### Finding the biaxial strain in the (001) plane that gives ZnSn7O8 (Pmm2) the wanted band gap

The question here is what biaxial strain in the (001) plane brings the band gap of ZnSn7O8 (Pmm2) to 0.79 eV, to within 0.01 eV. Calculations with r2SCAN+D3(BJ) in GPAW answer it. Calculations were possible at -1.5, -1, -0.5 and 0 %, and at no other settings.

Run 1 at 0 % comes out at 0.83 eV.

First run: an extreme setting, and the value is too high. There is nothing further out in that direction, so the search moves the other way. -0.5 % gives 0.79 eV.

With 0.79 eV at -0.5 %, the target is met. The search took two runs in all.